# The biaxial strain in the (0001) plane at which Ga3AlN4 (P3m1) reaches a chosen minimum direct gap

At which biaxial strain in the (0001) plane does Ga3AlN4 (P3m1) have a minimum direct gap of 3.929 eV, within 0.006 eV? To find out, we run GLLB-SC calculations in GPAW 26.7.0 at several settings. The geometries were taken from an earlier relaxation with LDA, a method different from the one used here. Calculations are available only at -0.5, 0, +0.5 and +1 %, so the answer has to be chosen from among these settings.

The search opens with a run at 0 %, which gives 4.027 eV.

Since the result is too high and a single point gives no direction, a second run at +0.5 % is needed. It yields 3.993 eV.

Drawing a straight line through the last two results, we expect the target near +1.44 %. We therefore run at +1 %, the closest available setting, and obtain 3.932 eV.

That is close enough to the target, and the search is complete after three runs.

Each run mentioned above appears once in the table that follows, in the order it was done.

```json
[
  {"strain (%)": 0, "minimum direct gap (eV)": 4.027},
  {"strain (%)": 0.5, "minimum direct gap (eV)": 3.993},
  {"strain (%)": 1, "minimum direct gap (eV)": 3.932}
]
```